**Searching crystals that contain nickel for a given transverse speed of sound**

Target: a transverse speed of sound of 2.8 km/s, within 0.1 km/s. Candidates: 10 crystals that contain nickel. Each is calculated in turn with PET-OMat-S, using UPET 0.3.1.

For all candidates, the mean atomic mass is already available:

```json
[
  {"candidate": "NiPtW2 (Pmmm)", "mean atomic mass (u)": 155},
  {"candidate": "In4Ni (I4_1/a)", "mean atomic mass (u)": 104},
  {"candidate": "FeCo3Ni3Pt (P4mm)", "mean atomic mass (u)": 75},
  {"candidate": "Ni3Pb2 (R-3m)", "mean atomic mass (u)": 118},
  {"candidate": "NiPtRh2Pb8 (P422)", "mean atomic mass (u)": 176},
  {"candidate": "HfNiGe (P6_3mc)", "mean atomic mass (u)": 103},
  {"candidate": "Hf4Co3Ni (Im-3m)", "mean atomic mass (u)": 119},
  {"candidate": "MgCdNi4O8 (I-4m2)", "mean atomic mass (u)": 36},
  {"candidate": "FeNiTe2 (P-3m1)", "mean atomic mass (u)": 92},
  {"candidate": "In2Ni3Au (P6/mmm)", "mean atomic mass (u)": 100}
]
```

In earlier results for crystals that contain nickel, mean atomic masses and transverse speeds of sound mostly move in opposite directions. A higher mean atomic mass thus suggests a lower transverse speed of sound.

The first candidate is NiPtRh2Pb8. Its transverse speed of sound comes out as 1.3 km/s. Too low, so next a crystal with a lower mean atomic mass: FeCo3Ni3Pt, at 75 u. It gives 2.8 km/s. This matches the target of 2.8 km/s, so this crystal is the one sought. The search ends after two runs.